The density of states near the Fermi level of 8 crystals of the NiAs type is calculated one candidate after another with optB88-vdW in VASP, until one is within 0.01 states/eV per atom of 0.64 states/eV per atom.

From earlier calculations, the volume per atom of each candidate is known. The values are given in the following table.

```
candidate,volume per atom (Å³)
NiSb,17.75
MnAs,15.78
NiSe,15.64
PtSb,21.66
NiS,13.50
PtSn,20.90
NiBi,19.90
PdSb,21.24
```

For crystals of the NiAs type, earlier results indicate that the density of states near the Fermi level is mostly lower when the volume per atom is larger. This rule guided the next choice. MnAs is calculated first. Its density of states near the Fermi level is 0.71 states/eV per atom. Since the value is too high, the next candidate should have a larger volume per atom. NiBi (19.90 Å³) is chosen and gives 0.67 states/eV per atom. Because the result is too high, PtSn is calculated next, as its volume per atom of 20.90 Å³ is larger. It gives 0.40 states/eV per atom. Based on the results and the rule used to guide the search, the crystal sought should have a volume per atom between 19.90 Å³ and 20.90 Å³. None of the remaining candidates falls within these limits, so the search was stopped. The nearest value came from NiBi (0.67 states/eV per atom).